This section concerns the biaxial strain in the (001) plane needed for the phonon-limited electron mobility at 300 K in the strained plane of Al2AsP (P-4m2) to reach 516.19 cm²/(V s), within a tolerance of 4.00 cm²/(V s). I ran PBEsol calculations in Quantum ESPRESSO 7.5 at successive settings. Mobilities combine HSE06 bands (VASP) with GGA electron–phonon couplings (Quantum ESPRESSO). Calculations can be carried out only at the following settings: -1, 0, +1 and +2 %.

The first run, at 0 %, gave 534.19 cm²/(V s).

The result is too high, but one point cannot show the direction of change, so I added a run at -1 %. This gave 544.08 cm²/(V s).

A straight line through the last two runs reaches the target at about +1.8 %. The nearest available setting is +2 %, which gave 463.29 cm²/(V s).

Since the results at 0 % and +2 % bracket the target, I chose +1 %, which lies between them. It gave 516.66 cm²/(V s).

This lies within the tolerance around the target of 516.19 cm²/(V s), so I ended the search after four runs.

Interpolating between the runs, exactly 516.19 cm²/(V s) would be reached at about +1.01 %.